Here we search for the biaxial strain in the (001) plane at which the volume per atom of ZrTi3Si4 (Cc) equals 15.664 Å³ to within 0.030 Å³, using PBE in Quantum ESPRESSO 7.5. The settings we can compute are limited to -0.75, 0, +0.75 and +1.5 %.

Our first run is at -0.75 % and gives 15.499 Å³.
So far the result is too low. We know that stretching a crystal usually gives it more volume, and that points the search toward +0.75 %. The run with +0.75 % gave 15.850 Å³.
Drawing a straight line through the last two results puts the target at about -0.04 %. We run at 0 %, the closest setting available, and get 15.676 Å³.
With that, the result is within the tolerance and the search is done.